Among 17 crystals that contain tantalum, we search for one with a formation energy of -2.111 eV/atom within 0.100 eV/atom, calculating each candidate separately with PBE in VASP. The table below lists the mean nearest-neighbour distance of every candidate, taken from earlier calculations.

```
candidate	structure	mean nearest-neighbour distance (Å)
TaVO5	P2_1/m	1.80
TaZn2Ru	Heusler	2.67
TaBiO4	Cmmm	2.06
Ta3Sn	Pm-3n	2.74
HfTa2Nb4N7	C2/m	2.18
Ta3As5	Pmmm	2.74
Ta3P2C	R32	2.43
TaAsO4	Pnna	1.88
TaVC2	P-6	2.07
Ca2TaVO6	P4/mmm	2.13
TaCo2Ag	Heusler	2.61
TaMnP2	P-3m1	2.40
HfTaNbN3	I4mm	2.19
TaCu3Se2S2	Cmm2	2.37
TaCoW	P3m1	2.65
Ta2Nb4AsP5	Cm	2.55
KLuTaAlO6	P4mm	2.07
```

Earlier results for crystals that contain tantalum show that those with a larger mean nearest-neighbour distance mostly have a higher formation energy. This was used to guide the choice of the next candidate. Starting with TaCu3Se2S2, the calculated formation energy is -0.575 eV/atom. Since the value is too high, the next candidate is TaAsO4, with a smaller mean nearest-neighbour distance of 1.88 Å. Its result is -2.134 eV/atom. The result matches the target of -2.111 eV/atom within the tolerance, so this crystal is the one sought.